**The effective electron mass of crystals of space group Pmm2 and the choice of a crystal**

The search covers 11 crystals of space group Pmm2, with an effective electron mass of 0.617 mₑ, within 0.020 mₑ, as the aim. One candidate at a time is calculated with PBEsol in VASP 6.6.1. The table below lists the band gap of every candidate, taken from earlier calculations.

\begin{tabular}{lr}
\hline
candidate & band gap (eV) \\
\hline
CaHf2PbO6 & 3.2 \\
Mg4Te2SeS & 1.7 \\
NbPb2BiO6 & 1.4 \\
Al2In2SbAs3 & 0.4 \\
Ba2TiPbO6 & 0.4 \\
ZnCd3Se2S2 & 0.8 \\
CaMgAsI & 1.0 \\
CaHfSnPbO6 & 3.3 \\
Zn6Te2SeS3 & 1.1 \\
Ba3Sn4PbO12 & 1.3 \\
BaSrHfTiO6 & 2.5 \\
\hline
\end{tabular}

Among crystals of space group Pmm2, a larger band gap has mostly come with a larger effective electron mass in earlier results, which guides the selection.

1. The first candidate is Zn6Te2SeS3, with an effective electron mass of 0.118 mₑ.
2. Since the result is too low, CaHfSnPbO6 is taken next, with its larger band gap of 3.3 eV. It gives 0.613 mₑ.

The crystal sought is thus found, its value meeting the target of 0.617 mₑ within the tolerance.